Calculations with PBE in GPAW are carried out at several values of the strain along [0001] under uniaxial stress until the volume per atom of ScFeGe (P-62m) lies within 0.01 Å³ of 16.13 Å³. The settings open to calculation are restricted to -1.6, -0.8, 0, +0.8 and +1.6 %.

A first run at 0 % gives 16.03 Å³. It is known that stretching a crystal usually gives it more volume. With the current value too low, the appropriate next setting is therefore +0.8 %, giving 16.08 Å³. Drawing a straight line through the two latest results gives roughly +1.60 %. The run is made at +1.6 %, the nearest available, and returns 16.13 Å³. This falls within the tolerance of the target, so the search ends.